## Finding the strain along [11-20] under uniaxial stress that gives MoTe2 (P6_3/mmc) a desired minimum direct gap

Suppose we need the minimum direct gap of MoTe2 (P6_3/mmc) to be 0.974 eV, within 0.005 eV. Calculations with vdW-DF-cx in SIESTA tell us which strain along [11-20] under uniaxial stress achieves this. Calculations are available only at the following settings: -2, -1, 0, +1 and +2 %.

The search opens with a run at -2 %, which gives 1.049 eV.
Starting at the limit of the range, the first run gave too high a value. The remaining settings all lie on one side of it. Of these, 0 % comes next. Its run gives 1.000 eV.
Following a straight line through the previous two results leads to about +1.1 %, so the next run is at +1 %. It gives 0.971 eV.
The result lies within the tolerance of the target value, so no further runs are needed.